Which of 13 crystals of space group Fm-3m has a band gap of 1.793 eV, within 0.090 eV? We calculate the band gap for one candidate at a time, with AM05 in Elk 10.4.9. The crystal structures were relaxed beforehand with PBEsol. Each candidate's mean atomic mass is known in advance. It is listed below.

| candidate | mean atomic mass (u) |
|---|---|
| K2TaBiO6 | 56 |
| VCr3 | 52 |
| Ca2TiPbO6 | 43 |
| Cs2AgSbCl6 | 71 |
| Cs2AgAsCl6 | 66 |
| Ba2TiPbO6 | 63 |
| Li6Br3N | 30 |
| TiTaRh6 | 106 |
| In6Br3N | 94 |
| Cs2SnI6 | 127 |
| K2TaNbO6 | 45 |
| Sr2TiPbO6 | 53 |
| V3Cr | 51 |

Among crystals of space group Fm-3m, a higher mean atomic mass mostly goes with a smaller band gap. Earlier results show this. It guides our choice.

The search begins with VCr3, which gives 0.000 eV. The value is below the target. Next comes Li6Br3N, whose mean atomic mass is lower at 30 u. The result is 2.324 eV. The straight line through the last two results reaches the target at a mean atomic mass of about 35 u, and Ca2TiPbO6 (43 u) is closest among those left. It gives 2.201 eV. The result is too high. A crystal with a higher mean atomic mass should help. We choose V3Cr, at 51 u, and get 0.000 eV. A linear estimate through the two most recent results gives a mean atomic mass of about 44 u. Of the candidates still available, K2TaNbO6 lies nearest at 45 u, and its result is 1.795 eV. With this crystal the search is complete.